Calculations with PET-MAD-S 1.6 in UPET are used to find the biaxial strain in the (0001) plane at which the mean nearest-neighbour distance of SiGe (R-3m) equals 2.380 Å to within 0.001 Å. The search is confined to -1, -0.5, 0, +0.5 and +1 %, since runs are possible at these settings only.

Starting at 0 %, the result is 2.374 Å. Status: the value is too low. It is known that stretching a crystal usually moves its atoms apart. Setting +1 % lies on the side this indicates, and its result is 2.383 Å. Fitting a straight line to the last two results puts the target near +0.67 %. A run at +0.5 %, the nearest available setting, yields 2.378 Å. The search stops here without a result inside the tolerance. The target, 2.380 Å, falls between the values from the neighbouring settings +0.5 % and +1 %. Setting +0.5 % gives the closest value, 2.378 Å. By linear interpolation, the target would be reached at about +0.70 %.